Which of 13 crystals that contain oxygen has a maximum zone-centre phonon frequency without LO shift of 663.74 cm⁻¹, within 10.00 cm⁻¹? The maximum zone-centre phonon frequency without LO shift is calculated with MACE-MPA-0 in MACE, one candidate at a time.

The candidates are listed below together with their known mean atomic masses.

```
candidate  structure  mean atomic mass (u)
LuTiSO2       P4/mmm                    57
TaNbO4       P-42_1m                    56
Sr2RuPbO6       I4/m                    58
Li7InO4         Pmmm                    19
ScZn3InO6        R3m                    41
Al2CO          I-42d                    20
NbMnO4          Cmmm                    35
Si2SnPbO8       Imm2                    43
TiNbO4         P-4m2                    34
KLaRu2O6       I-42m                    48
Na2SO           P31m                    24
Ga2AgAuO4      P-6m2                    64
Sc2ZrPbO6     Pmn2_1                    48
```

Since earlier results for crystals that contain oxygen show that those with a higher mean atomic mass mostly have a lower maximum zone-centre phonon frequency without LO shift, the mean atomic mass of each candidate offered a guide to where its maximum zone-centre phonon frequency without LO shift would lie.

The first result is that of ScZn3InO6: 609.16 cm⁻¹. The result lies below the target. The next candidate therefore has a lower mean atomic mass: TiNbO4, at 34 u, which gives 542.88 cm⁻¹. With TiNbO4, the result moved in the wrong direction, so the mean atomic mass does not fully determine the outcome. The search continues from here. With the value too low, a candidate with a lower mean atomic mass follows. Al2CO, whose mean atomic mass is 20 u, gives 815.13 cm⁻¹. According to a straight line through the last two results, a mean atomic mass of about 28 u should meet the target. The closest of the remaining crystals is Na2SO, with 24 u, which gives 671.03 cm⁻¹. The crystal therefore meets the condition, and no further candidates need to be checked.